### Finding a crystal with a wanted band gap among crystals that contain antimony

A band gap of 0.24 eV, within 0.05 eV, is wanted from one of 13 crystals that contain antimony. Calculations with PBEsol+D3 in PySCF test the candidates one after another. All crystal structures had been relaxed with PBEsol before these calculations.

We already have the mean atomic mass for all candidates. The table lists it.

```
candidate     structure  mean atomic mass (u)
KZnSb             P-6m2                    75
AlSbP2             P3m1                    53
Al6Sb2As3P           C2                    55
Rb3Sb             Fm-3m                    95
BiSb                R3m                   165
Ga3InSb4          P-43m                   101
BiSbTe2S             Pm                   124
Al8Sb7As           Fmm2                    71
B12SbP              R3m                    20
Al3SbAs2          I-4m2                    59
AlSb        zinc blende                    74
Al3SbP2           I-4m2                    44
AgSbS2             C2/c                    73
```

Earlier results for crystals that contain antimony link the two properties: a higher mean atomic mass usually means a smaller band gap. We use this to choose.

Starting with B12SbP, we obtain 2.57 eV.

That is too high. So we take a crystal with a higher mean atomic mass: BiSbTe2S, at 124 u. It gives 0.21 eV.

This crystal fits. No further candidate is needed.